Out of 15 crystals of three elements, one with a formation energy of -1.45 eV/atom is wanted, within 0.07 eV/atom. The formation energy of each candidate is calculated separately, with PBEsol in the unnamed plane-wave code.

Previous calculations provide the mean nearest-neighbour distance for all candidates, summarised here.

| candidate | mean nearest-neighbour distance (Å) |
|---|---|
| NiAgO2 (R-3m) | 1.9695 |
| ThCu2Si2 (P4/nmm) | 2.5228 |
| SnPb6Te7 (R-3m) | 3.2048 |
| Y2Hf2O7 (C2/m) | 2.0089 |
| ZrAl6W (P4/mmm) | 2.7231 |
| WMoC2 (Imm2) | 2.1843 |
| CdHg4S5 (I-4m2) | 2.5378 |
| ScCuGe (P-62m) | 2.5785 |
| NiRuSi2 (Pmn2_1) | 2.3304 |
| Ti3NbN4 (P4/mmm) | 2.0945 |
| Sc3InN4 (P4/mmm) | 2.2215 |
| Nb2SiC (R-3m) | 2.3131 |
| ZnCdSe2 (Cm) | 2.4906 |
| FeHgSb2 (P-3m1) | 2.6666 |
| NaSnP (P4/nmm) | 2.7663 |

Since earlier results for crystals of three elements mostly pair a larger mean nearest-neighbour distance with a higher formation energy, the mean nearest-neighbour distance of each candidate serves as a guide to its formation energy. First, NiRuSi2 is calculated, giving -0.66 eV/atom. The result is above the target. We therefore move to a crystal with a smaller mean nearest-neighbour distance, namely Y2Hf2O7 (2.0089 Å), which gives -3.51 eV/atom. A linear estimate puts the target at a mean nearest-neighbour distance of about 2.2413 Å. Of the remaining crystals, Sc3InN4 comes closest with 2.2215 Å, and its calculation gives -1.48 eV/atom. This crystal meets the requirement, and the search ends here.